Finding a crystal with a chosen density among crystals of two elements

Which of 14 crystals of two elements has a density of 2.572 g/cm³, within 0.600 g/cm³? To find out, I calculated the density for one candidate at a time. I used PBEsol+D4 in Quantum ESPRESSO.

Each candidate has a known mean atomic mass. These values are given below.

```
candidate   structure  mean atomic mass (u)
TiNi        CsCl type                    53
NbTe2       CdI2 type                   116
SiC            P6_3mc                    20
TiAl3          I4/mmm                    32
SnO            P4/nmm                    67
NiPt           P4/mmm                   127
SnTe        rock salt                   123
AgAu          WC type                   152
PdPt             R-3m                   151
MgS         rock salt                    28
CuPt             R-3m                   129
MnPt3      Cu3Au type                   160
TiPd           P4/mmm                    77
HfC         rock salt                    95
```

Among crystals of two elements, a higher mean atomic mass mostly goes with a higher density. This is known from earlier results. It helps us choose the next candidate. The first candidate is TiPd. Its density comes out as 8.661 g/cm³. The value lies above the target. A crystal with a lower mean atomic mass is therefore next. This is MgS, at 28 u. The result is 2.750 g/cm³. The result lies within the tolerance. This crystal is the answer, found after two runs.